Out of 11 crystals of three elements, we look for one with a net spin moment per atom of 1.96 μB, within 0.04 μB, and compute the net spin moment per atom one candidate at a time with PBE in Quantum ESPRESSO.

We know the mean nearest-neighbour distance of every candidate from earlier calculations. The table shows them.

| candidate | mean nearest-neighbour distance (Å) |
|---|---|
| MnInNi2 (Heusler) | 2.62 |
| MnMoN (I-4m2) | 2.02 |
| Li2FeTe2 (P-4m2) | 2.73 |
| TiVO4 (P2_1/m) | 1.80 |
| TiMnO4 (Cmmm) | 1.92 |
| MnCrO4 (Cmmm) | 1.90 |
| Li3FeN2 (Ibam) | 1.99 |
| Co2NiAg (P4mm) | 2.49 |
| FeNi2Pt (R3m) | 2.53 |
| MnCrTe2 (Imm2) | 2.82 |
| FeMoB (Fmmm) | 2.28 |

Earlier results for crystals of three elements show that those with a larger mean nearest-neighbour distance mostly have a larger net spin moment per atom. We use that to pick which candidate to try.

We try MnInNi2 first and find 1.06 μB. That is too low, so we pick a crystal with a larger mean nearest-neighbour distance: MnCrTe2, at 2.82 Å, which gives 1.96 μB. That is the one we want, so we stop the search after two runs.